The aim is to find the biaxial strain in the (0001) plane that brings the maximum zone-centre phonon frequency without LO shift of HfTiS4 (P-3m1) to 332.45 cm⁻¹, within 2.00 cm⁻¹. Each run is a rev-vdW-DF2 calculation in VASP 6.6.1. For reference, the available settings are -2, -1, 0, +1 and +2 %, and no others.

We begin at 0 %, which gives 350.24 cm⁻¹. Since the result is too high and the direction is not yet known, the next run is at -1 %. It yields 359.38 cm⁻¹.

A linear estimate based on the two most recent runs points to about +1.9 %. Running at the nearest setting, +2 %, gives 331.67 cm⁻¹. With this, the target of 332.45 cm⁻¹ is reached within the tolerance, and no further runs are needed.